# Locating a desired Young's modulus among crystals that contain magnesium

Using MACE-MPA-0 in MACE, the Young's modulus was computed candidate by candidate to find, among 10 crystals that contain magnesium, one at 101.8 GPa within 8.0 GPa. For each candidate, the volume per atom had been obtained in earlier calculations. These values are shown below.

| candidate | structure | volume per atom (Å³) |
|---|---|---|
| CaMg9FeCo | P-6m2 | 21.5 |
| Mg6CoNi2 | P2 | 17.3 |
| Mg3ZnO4 | Pm-3m | 9.8 |
| MgGeSeC | R3m | 20.3 |
| Mg5HgO6 | Cmmm | 10.7 |
| Mg2Zn2CdO5 | Cm | 13.1 |
| MgO | rock salt | 9.6 |
| Mg2AgAu | Heusler | 18.1 |
| Mg2SiSnN4 | Ama2 | 12.7 |
| Mg4ZnHg3Te6Se2 | Cm | 33.2 |

Previous results on crystals that contain magnesium showed the volume per atom and the Young's modulus mostly moving in opposite directions, those with a larger volume per atom having a lower Young's modulus. This guided the search.

First, 184.1 GPa was obtained for Mg2SiSnN4.

Since the value exceeded the target, the next candidate was chosen with a larger volume per atom. The calculation for MgGeSeC (20.3 Å³) yielded 37.3 GPa.

The last two results, joined by a straight line, pointed to a volume per atom of about 17.0 Å³. Among those left, Mg6CoNi2 was closest at 17.3 Å³, and it gave 66.4 GPa.

Drawing a straight line through the last two results gave an estimated volume per atom of about 13.7 Å³. The closest remaining candidate was Mg2Zn2CdO5, with 13.1 Å³, which gave 97.3 GPa.

The result met the target of 101.8 GPa within the tolerance, and this crystal was taken as the one sought.